## Finding the share of Se replaced by S that gives InSe (single layer) a chosen band gap

At which share of Se replaced by S does the band gap of InSe (single layer) reach 2.00 eV, within 0.01 eV? Calculations with r2SCAN in VASP answer this. Only the settings 0, 25, 50, 75 and 100 % are available for runs.

At 50 %, the first run yields 2.07 eV. The value is too high, but one run alone does not show the direction. A run at 100 % follows and gives 2.23 eV. A straight line through the last two runs reaches the target at about 28 %. The nearest available setting is 25 %, which gives 2.00 eV. This meets the target of 2.00 eV within the tolerance, and no further runs are needed.